Using PBE in FLEUR MaX-R8.1, I looked for the pressure at which the Fermi velocity of AlNiRu2 (Heusler) equals 2.785 ×10⁵ m/s to within 0.005 ×10⁵ m/s. The structures themselves come from an earlier relaxation with PBEsol. I could only run the calculations at 0, 2, 4, 6 and 8 GPa, so the answer has to come from those settings.

My first run, at 0 GPa, gives 2.741 ×10⁵ m/s. Because I had started at an extreme setting and fallen short, there was only one direction left to go. I moved to 2 GPa and obtained 2.765 ×10⁵ m/s. Drawing a straight line through the last two results, I expect the target near 3.7 GPa. I ran the closest available setting, 4 GPa, and got 2.788 ×10⁵ m/s. That result lies within the tolerance, so three runs were all it took.

I have gathered all of these runs in the table that follows, listed in the order I ran them.

| pressure (GPa) | mean Fermi velocity (×10⁵ m/s) |
|---|---|
| 0 | 2.741 |
| 2 | 2.765 |
| 4 | 2.788 |